The isotopically pure lattice thermal conductivity at 300 K of MgO (rock salt) as a function of strain along [001] under uniaxial stress

Using PBEsol in GPAW 26.7.0, we search for the strain along [001] under uniaxial stress that gives MgO (rock salt) an isotopically pure lattice thermal conductivity at 300 K of 64.16 W/(m K), within a tolerance of 0.60 W/(m K). Keep in mind that the runs are limited to -1, 0, +1 and +2 %.

At -1 %, the first result is 66.83 W/(m K). We started at the edge of the range and landed too high. From here the search can only go one way, so we try +1 %. This gives 60.02 W/(m K).

A straight line through the last two runs reaches the target at about -0.2 %. The nearest available setting is 0 %, and it gives 64.42 W/(m K). This lands close enough to 64.16 W/(m K), and we stop.